Among 14 crystals that contain boron, one with a density of 13.393 g/cm³, within 0.200 g/cm³, is sought. Calculations use PBEsol in GPAW, for one candidate at a time. The known mean atomic mass of the candidates is as follows.

```
candidate          mean atomic mass (u)
HfCdB2O6 (R-3)                     40.9
TaBC2 (P6_3mc)                     53.9
Al2WB2 (Imm2)                      51.9
Al3In2BN6 (P1)                     33.8
ScB2 (P6/mmm)                      22.2
FeCoB2 (Pmn2_1)                    34.1
Mg2HfB6 (R-3m)                     32.4
Cr2MoB12 (Immm)                    22.0
AlBSbAs (R3m)                      58.6
InB2P3 (Imm2)                      38.2
Al2GaBSb2As2 (Cm)                  66.0
YScB4 (Pmmm)                       29.5
Co2W2BP (Pmn2_1)                   87.9
Ti5NiSiPbB (Pm)                    60.5
```

Earlier work on crystals that contain boron shows a trend. A higher mean atomic mass mostly comes with a higher density. The next candidate is chosen with this in mind.

We start with YScB4. The calculated density is 4.518 g/cm³. The value falls short of the target. A higher mean atomic mass is called for. Co2W2BP has 87.9 u and gives 13.267 g/cm³. This is the crystal that was sought.